The search seeks, among 9 elemental crystals, one with a Debye temperature of 238.72 K to within 9.00 K, calculating each candidate in turn with PBE+D3(BJ) in GPAW.

The table lists the volume per atom of each candidate as obtained in earlier calculations.

| candidate | structure | volume per atom (Å³) |
|---|---|---|
| Cu | fcc | 11.418 |
| Al | fcc | 15.816 |
| Ag | fcc | 16.867 |
| Te | Pm-3m | 31.112 |
| Te | P3_121 | 31.719 |
| S | P3_121 | 23.475 |
| Se | P3_121 | 24.193 |
| As | Pm-3m | 19.442 |
| Au | fcc | 17.500 |

Among elemental crystals, a larger volume per atom has mostly gone with a lower Debye temperature in earlier results. The choice of candidates follows this rule.

For As, the first candidate, the Debye temperature comes out as 321.66 K.

Too high, so the search turns to a larger volume per atom, choosing S (23.475 Å³), which gives 239.43 K.

This meets the target of 238.72 K within the tolerance, so the crystal is the one looked for.